# Finding the share of Zr replaced by Hf at which ZrN (rock salt) has the density we want

Which share of Zr replaced by Hf brings the density of ZrN (rock salt) to 13.5 g/cm³? We accept anything within 0.3 g/cm³. To find out, we run PBEsol in VASP. There are runs at 0, 25, 50, 75 and 100 %. Those are the only settings we can use.

The first run is at 100 %. It gives 14.1 g/cm³. With the extreme setting yielding an excessive value in the first run, the remaining candidates all lie on a single side. The subsequent calculation at 50 % returns 10.7 g/cm³. Between 50 % and 100 % the value crosses the target. We try 75 % in that range and get 12.4 g/cm³. The target 13.5 g/cm³ is between two neighbouring settings, 75 % and 100 %. Each result is outside the tolerance. The closer of the two is 100 %, which gives 14.1 g/cm³. If we connect the two results with a straight line, it reaches the target at about 91 %.